I looked for the share of Rh replaced by Pt that brings the lattice parameter b of Ni2Rh3Ru (C2/m) to 7.9440 Å, within 0.0090 Å, using PBEsol in VASP 6.6.1. We can only run at 0, 33.3, 66.7 and 100 %, which means the closest match among those is the best we can report.

At 0 %, the first calculation comes out at 7.8341 Å.

That first value was too low, and because it came from the setting at the edge of the range, there's just one direction left to try. 33.3 % came next and gave 7.8701 Å.

The value moved towards the target without reaching it, so 100 %, further along, is next. It comes out at 8.0081 Å.

Drawing a straight line through the last two results puts the target at roughly 69 %. The closest available setting, 66.7 %, gives 7.9434 Å.

Good enough, as it's inside the tolerance, and the search ends there.